The exercise asked at which share of In replaced by Ga the volume per atom of In2O3 (Pbcn) reached 9.834 Å³, within 0.200 Å³. Calculations with SevenNet-0 in SevenNet were used to answer it. Runs could be carried out only at 0, 37.5, 50, 75 and 100 %, so the search was restricted to these settings.

We began at 75 % and obtained 10.483 Å³.
Too high, but one run alone did not reveal which way to move. A run at 37.5 % followed and gave 11.583 Å³.
A straight line through the last two runs reached the target at about 97 %. The nearest available setting was 100 %, which gave 9.801 Å³.
This fell within the tolerance, so the search was complete after three runs.

The table below lists every run described above, in the order in which it was carried out.

```
share replaced (%)	volume per atom (Å³)
75	10.483
37.5	11.583
100	9.801
```